To find a crystal with a maximum zone-centre phonon frequency without LO shift of 247.53 cm⁻¹ (tolerance 20.00 cm⁻¹) among 16 crystals that contain magnesium, we calculated candidates individually with MACE-MPA-0 in MACE 0.3.16.

For each candidate, the table below lists the bulk modulus from earlier calculations.

| candidate | structure | bulk modulus (GPa) |
|---|---|---|
| MgHgSe2 | P3m1 | 42.4 |
| Mg4ZnO5 | I4/m | 153.7 |
| Mg4SiGeSn2O12 | R3 | 181.9 |
| MgAl4HgO8 | F-43m | 169.5 |
| Mg3Cd2Se2S3 | R3m | 48.5 |
| MgCu2SiS4 | P-3m1 | 45.6 |
| Mg4ReN4 | P-43m | 87.3 |
| MgZn4SeS4 | R3m | 63.6 |
| Mg2BeSeS2 | P3m1 | 55.1 |
| Mg4ZnCdAs4 | Pm | 45.1 |
| Mg2Zn2CdS5 | R3m | 58.9 |
| Mg8Te3Se2S3 | Pm | 45.6 |
| Mg2ZnCdO4 | Amm2 | 93.9 |
| Mg2Co3Cu3C2 | P-4m2 | 160.5 |
| MgZn2CuO4 | Cm | 119.9 |
| MgMnCd2S4 | Pm | 53.8 |

The choice of the next candidate was based on earlier results for crystals that contain magnesium, in which a higher bulk modulus mostly accompanies a higher maximum zone-centre phonon frequency without LO shift.

For Mg2Co3Cu3C2, the first candidate, the calculated maximum zone-centre phonon frequency without LO shift is 526.10 cm⁻¹. With the value above the target, we turned to MgZn4SeS4, whose bulk modulus is lower at 63.6 GPa, giving 360.14 cm⁻¹. Being too high, the value calls for a lower bulk modulus. For MgHgSe2, with 42.4 GPa, the result is 247.58 cm⁻¹. With this result within the tolerance, the crystal meets the target of 247.53 cm⁻¹, and no further candidates were examined.